For Mg2OsH6 (Fm-3m), the question was at which biaxial strain in the (111) plane its mean nearest-neighbour distance would equal 1.8391 Å, within 0.0003 Å. It was answered with PBEsol calculations run in VASP. The settings open to the runs were limited to -1.5, 0, +1.5 and +3 %.

At 0 %, the first result was 1.8380 Å.

The value so far was too low. Since stretching a crystal usually moves its atoms apart, the next run used +3 %, which gave 1.8399 Å.

A linear estimate from the last two runs put the target at about +1.7 %, so the next run was at +1.5 %, the closest setting available. It gave 1.8391 Å.

Since this lay within the tolerance, the search was complete.